Which of 11 films that contain phosphorus has an ionisation energy of 5.422 eV, within 0.070 eV? The ionisation energy is calculated with r2SCAN in the unnamed code, one candidate at a time. The mean nearest-neighbour distance of the candidates, taken from earlier calculations, is listed below.

```
candidate	crystal structure	film	mean nearest-neighbour distance (Å)
GaIn3P4(010)	Cm	8.2 Å	2.4384
Al3In3SbAs3P2(10-10)	P31m	18.6 Å	2.4695
Al3GaP2N2(11-20)	P3m1	7.0 Å	2.0138
Ba4P2O(110)	Cmce	9.7 Å	2.7919
NaSnP(11-20)	P6_3mc	9.8 Å	2.6637
In5AsP4(11-20)	R3m	8.5 Å	2.5402
GaAlP2(010)	Pmc2_1	13.3 Å	2.3309
GaIn2P3(11-20)	P3m1	4.1 Å	2.3897
Al3As2P(11-20)	P3m1	9.9 Å	2.3875
LaZnPO(100)	P4/nmm	12.0 Å	2.3515
AlGa3PN3(010)	Cm	5.0 Å	1.9256
```

Earlier results for films that contain phosphorus show that those with a larger mean nearest-neighbour distance mostly have lower values of ionisation energy. This guides the choice. For Al3As2P(11-20), the first candidate, the ionisation energy is 5.710 eV. This is more than the target, which points toward a larger mean nearest-neighbour distance. Al3In3SbAs3P2(10-10), with 2.4695 Å, gives 5.141 eV. Through the last two results, a straight line meets the target near a mean nearest-neighbour distance of 2.4290 Å. GaIn3P4(010), with 2.4384 Å, is closest of those left and gives 5.489 eV. That meets the target of 5.422 eV, and the search stops after three runs.